### Matching a chosen maximum atomic spin moment among crystals that contain terbium: a worked exercise

We are given 9 crystals that contain terbium. We look for one whose maximum atomic spin moment equals 5.61 μB to within 0.01 μB. Each candidate is calculated separately with PBEsol in FLEUR. For each candidate, the density of states near the Fermi level is known from earlier work. We list them here.

| candidate | structure | DOS within 0.2 eV of the Fermi level (states/eV per atom) |
|---|---|---|
| TbTe | rock salt | 5.656 |
| TbInAs | P-6m2 | 5.220 |
| TbSe | rock salt | 4.911 |
| TbYNi4 | F-43m | 1.699 |
| TbS | rock salt | 4.273 |
| TbBi | rock salt | 8.156 |
| TbGaAg2 | Heusler | 1.994 |
| LiTbPb | half-Heusler | 3.771 |
| TbSnAs | P-6m2 | 4.997 |

We can use a trend found in earlier results for crystals that contain terbium. In these crystals, the maximum atomic spin moment is mostly smaller where the density of states near the Fermi level is higher. That guides our choice.

The search begins with LiTbPb, which gives 5.83 μB. The result exceeds the target. The next candidate should have a higher density of states near the Fermi level. We take TbTe, whose density of states near the Fermi level is 5.656 states/eV per atom, and obtain 5.61 μB. The result agrees with the target 5.61 μB within the tolerance. The search ends with this crystal after two runs.